# Finding the pressure that gives GeSnF4 (P2_1) a target density

We search for the pressure that brings the density of GeSnF4 (P2_1) to 4.76 g/cm³ within 0.03 g/cm³, using rVV10 in the unnamed code. Runs are available at 0, 1, 2 and 3 GPa and at no other setting.

Our first run uses 0 GPa and returns 4.50 g/cm³.

It is known that pressure raises the density. As the present result is too low, the search continues with 2 GPa and finds 4.85 g/cm³.

With the target between the values at 0 GPa and 2 GPa, we try 1 GPa, between the two, and get 4.70 g/cm³.

No available setting meets the tolerance. The neighbouring settings 1 GPa and 2 GPa bracket the target of 4.76 g/cm³, yet both miss it. Of the two, 1 GPa comes closest at 4.70 g/cm³. Linear interpolation places the target at about 1.4 GPa.